At which biaxial strain in the (001) plane does the band gap of Cs2AgBiCl6 (Fm-3m) reach 2.82 eV, within 0.01 eV? Calculations with HSE06 in VASP 6.6.1 are used to answer this question. Within this study, a crystal can be computed at -2.25, -1.5, -0.75 and 0 % only.

A first calculation at 0 % yields 2.94 eV. Since the first run already used an extreme setting and its result came out too high, there was no choice about the direction of the next step. That step was −0.75 %, with a result of 2.88 eV.

The two latest results, joined by a straight line, suggest about −1.50 %. At −1.5 %, the closest available value, the calculation gives 2.82 eV. The value is acceptably close to 2.82 eV, and no further runs are required.